## Finding the strain along [11-20] under uniaxial stress that gives ZnO (wurtzite) a target uniaxial stress

This brief looks for the strain along [11-20] under uniaxial stress at which ZnO (wurtzite) has a uniaxial stress of 0.9 GPa, to within 0.2 GPa. The calculations use PBE+D3 and are run with SIESTA. For reference, the available settings are -1.5, -0.75, +0.75 and +1.5 %, and no others.

The first run, at +1.5 %, gives 1.7 GPa.
The value so far is too high. Since more stretching needs more tensile stress, the next run moves to −0.75 %, which gives −0.6 GPa.
From the last two runs, a linear estimate gives roughly +0.72 %. The next run is at +0.75 %, the nearest available setting, with a result of 0.9 GPa.
The result meets the target within the tolerance, which ends the search after three runs.